Screening of crystals that contain aluminium for a given effective hole mass

The question is which of 11 crystals that contain aluminium has an effective hole mass of 0.190 mₑ, within 0.040 mₑ. The effective hole mass is calculated for one candidate at a time with PBE in VASP 6.6.1.

For each candidate, the band gap has already been calculated. The values are as follows.

| candidate | structure | band gap (eV) |
|---|---|---|
| Al4Sb3As | P-43m | 0.721 |
| Al2GaB3As6 | Cm | 0.313 |
| Al5Sb2As2P | C2 | 1.255 |
| ScAlB2N4 | P3m1 | 1.949 |
| AlGa2InO6 | P-3m1 | 1.968 |
| AlBiO3 | P6_3/mmc | 1.389 |
| YAl2Ga3N6 | P3m1 | 1.952 |
| LaAl2BiO6 | P4_2/mcm | 2.788 |
| Al5AgSe8 | F-43m | 0.353 |
| ScAl2GaO6 | P-3m1 | 3.220 |
| TiAl2PbO6 | Imm2 | 1.330 |

The choice of the next candidate is guided by earlier results for crystals that contain aluminium, in which a larger band gap is mostly accompanied by a larger effective hole mass.

The first crystal taken up is YAl2Ga3N6, and its effective hole mass is found to be 0.716 mₑ.

The result lies above the target. Moving to a smaller band gap, the next candidate is Al4Sb3As (0.721 eV), which gives 0.165 mₑ.

This satisfies the tolerance, so the crystal is the one sought. The search required two runs in total.